This memo describes a search among 8 crystals that contain lanthanum for a crystal whose density of states near the Fermi level is 1.3 states/eV per atom, within 0.1 states/eV per atom. Each candidate is calculated in turn with SCAN in VASP. Structural relaxation was done in advance with PBE, and these calculations start from the relaxed structures. The known mean atomic mass of all candidates is listed below.

```
candidate                   mean atomic mass (u)
LaFeSe3 (cubic perovskite)                  86.3
LaV2AgO6 (P4/mmm)                           44.5
LaFeTe3 (cubic perovskite)                 115.5
LaFeS3 (cubic perovskite)                   58.2
LaMoN3 (P4mm)                               55.4
La2ScFeO6 (P4/mmm)                          47.5
KLaNb2O6 (P4/mmm)                           46.0
LaRuBi2O6 (R3)                              75.4
```

For crystals that contain lanthanum, earlier results indicate that the density of states near the Fermi level is mostly higher where the mean atomic mass is higher. The choice of candidates follows this trend. We start with LaV2AgO6, which gives 0.2 states/eV per atom. Since the value is too low, the next choice is LaFeTe3, with a higher mean atomic mass of 115.5 u. The result is 1.2 states/eV per atom. That value is close enough to 1.3 states/eV per atom, so this crystal is the one sought, found after two runs.